The target is a formation energy of -0.6552 eV/atom, within 0.0300 eV/atom. There are 13 crystals that contain tellurium to choose from. Each is calculated in turn with optB88-vdW in VASP. All candidates have a known mean atomic mass. The table gives these values.

```
candidate           mean atomic mass (u)
TiTe (WC type)                        88
GeBi2Te2Se2 (Pmm2)                   129
Ga2TeSe (P-3m1)                       87
Sn4TeSeS2 (C2/m)                      93
GeTe (NiAs type)                     100
AlCuTe2 (R3m)                         86
NiTe (NiAs type)                      93
ZnBeTe2 (Pmc2_1)                      82
Sn2TeSe (P4/mmm)                     111
Zn4TeSe3 (P-43m)                      78
Sc2GeTe4 (R3m)                        96
Ca2TeSe (P-6m2)                       72
NaGa2AgTe4 (I-4)                      98
```

Earlier results for crystals that contain tellurium show a trend. Those with a higher mean atomic mass mostly have a higher formation energy. We use this to guide the choice. We start with ZnBeTe2, which gives -0.4206 eV/atom. The result is above the target. The next choice is Ca2TeSe, with a lower mean atomic mass of 72 u. It gives -1.8957 eV/atom. By a linear estimate, the target needs a mean atomic mass of about 80 u. Among the remaining crystals, Zn4TeSe3 is closest at 78 u. Its result is -0.6336 eV/atom. This matches the target of -0.6552 eV/atom. The search stops with this crystal.